### Finding the pressure that gives CaGeH2O4 (I-42d) a chosen minimum direct gap

The task is to find the pressure at which CaGeH2O4 (I-42d) has a minimum direct gap of 4.60 eV, to within 0.02 eV. The calculations use PBEsol in VASP. Only the following settings are available for runs: 0, 3, 6 and 9 GPa.

The run at 0 GPa comes first and gives 4.30 eV. An initial calculation at the limit of the range gave a value below the target. Only settings in one direction are therefore left, and 6 GPa follows with 4.52 eV. Drawing a straight line through the last two results, we expect the target near 8.2 GPa. We run at 9 GPa, the closest setting available, and obtain 4.61 eV. That is within the tolerance, and the search is complete.

Here is the full list of runs from this exercise, kept in the order of calculation.

```
pressure (GPa)  minimum direct gap (eV)
0                                  4.30
6                                  4.52
9                                  4.61
```